Task: determine the number of layers for which the band gap of ZrSeS (P3m1) equals 0.36 eV to within 0.01 eV, using LDA calculations in GPAW. The crystal structures had previously been relaxed with PBE+D3(BJ). Calculations can only be run at the following settings: 1, 2, 3 and 5 layers.

A first calculation at 1 layer yields 0.53 eV. The first run, at the outermost setting, gave a value that is too high. With that, the search can only move in one direction. Next comes 3 layers, with a result of 0.36 eV. The result agrees with the target of 0.36 eV within the tolerance, so no further runs are needed.